# Density of ScAuSn (half-Heusler) as a function of share of Sc replaced by Lu

The aim is to set the share of Sc replaced by Lu so that ScAuSn (half-Heusler) reaches a density of 11.3 g/cm³, to within 0.1 g/cm³. Calculations with r2SCAN+rVV10 in the unnamed code are used for this. Bear in mind that the runs are limited to 0, 25, 50, 75 and 100 %.

Run one, at 0 %, returns 9.0 g/cm³. The first setting was the outermost one available. Its value was too low. So the remaining choices all lie on one side. We try 50 % next and obtain 10.3 g/cm³. A straight line through the last two runs reaches the target at about 88 %. The nearest setting available is 100 %. It gives 11.5 g/cm³. Somewhere between 50 % and 100 % the target is reached. The next run, at 75 %, gives 10.9 g/cm³. We stop here with no setting found. Between the neighbours 75 % and 100 %, the results straddle 11.3 g/cm³. Neither is within the tolerance. 100 % is nearest, giving 11.5 g/cm³. A straight line through both results hits the target at around 92 %.

The following table gathers the runs just described. The order is that in which they were made.

| share replaced (%) | density (g/cm³) |
|---|---|
| 0 | 9.0 |
| 50 | 10.3 |
| 100 | 11.5 |
| 75 | 10.9 |